For Sr2MnO3 (C2/c), we search for the biaxial strain in the (001) plane that brings the in-plane stress to -1.730 GPa, within 0.300 GPa. Each run uses PET-OMat-S in UPET 0.3.1. Only the settings -2, -1, +1 and +2 % are available for a run, and the search stays within them.

A first run at +2 % returns 2.224 GPa. So far the value is too high. We know that more stretching needs more tensile stress. This points to -1 % as the next setting, and it yields -1.224 GPa.

The value moves toward the target without reaching it. A run further on, at -2 %, returns -2.494 GPa. Neither -2 % nor -1 % reaches the target within the tolerance, although their results lie on either side of -1.730 GPa, and no setting exists between them. The search therefore reports -1 %, the closer of the two, with -1.224 GPa. Connecting the two results by a straight line gives about -1.4 % for the target.